To find at which biaxial strain in the (11-20) plane the minimum direct gap of MgZn2CdO4 (P3m1) comes to 2.720 eV, within 0.008 eV, we ran calculations with PBE0@PBE in GPAW. Structural relaxation was done in advance with PBE, and these calculations start from the relaxed structures. Calculations can be run only at the following settings: 0, +0.75, +1.5 and +2.25 %.

At 0 %, the first calculation gives 2.775 eV. The starting setting sat at the edge of what is available, and the value it produced is too high. That leaves only settings on one side. Running +0.75 % next gives 2.740 eV.

From the last two runs, a linear estimate places the target near +1.18 %. The run at +1.5 %, the nearest available setting, gives 2.699 eV. The search ends without a setting inside the tolerance. Settings +0.75 % and +1.5 % are neighbours, and their results bracket 2.720 eV without either falling within range. Of the two, +0.75 % comes closest with 2.740 eV. Interpolating linearly between them puts the target at about +1.12 %.